Which crystal fits? A target minimum direct gap among films with (11-20) faces that contain sulfur

We search 11 films with (11-20) faces that contain sulfur for a minimum direct gap of 1.97 eV, within 0.04 eV. Each candidate needs its own calculation. These use PBE in VASP.

We start from known values. The table shows the mean nearest-neighbour distance of each candidate, taken from earlier calculations.

| candidate | crystal structure | film | mean nearest-neighbour distance (Å) |
|---|---|---|---|
| MgZn3Te2S2(11-20) | P3m1 | 8.3 Å | 2.440 |
| SnPb2SeS2(11-20) | P3m1 | 6.4 Å | 2.659 |
| Y2SO2(11-20) | P-3m1 | 3.8 Å | 2.230 |
| MgZn3SeS3(11-20) | R3m | 5.9 Å | 2.331 |
| ZnCd2SeS2(11-20) | P3m1 | 4.1 Å | 2.407 |
| CdS(11-20) | wurtzite | 4.2 Å | 2.483 |
| Mg3TeSeS(11-20) | P3m1 | 6.4 Å | 2.512 |
| SnPb4S5(11-20) | R-3m | 4.2 Å | 2.702 |
| Cd4HgS5(11-20) | R3m | 4.2 Å | 2.483 |
| MgZn4SeS4(11-20) | R3m | 7.8 Å | 2.327 |
| NaYbS2(11-20) | R-3m | 5.9 Å | 2.657 |

Earlier results for films with (11-20) faces that contain sulfur show a trend. Those with a larger mean nearest-neighbour distance mostly have a smaller minimum direct gap. We use this to choose the next candidate. We start with Y2SO2(11-20). The result is 2.72 eV. The last result is too high. We therefore try MgZn3Te2S2(11-20), whose mean nearest-neighbour distance of 2.440 Å is larger. This gives 1.97 eV. This crystal meets the tolerance. The search ends after two runs.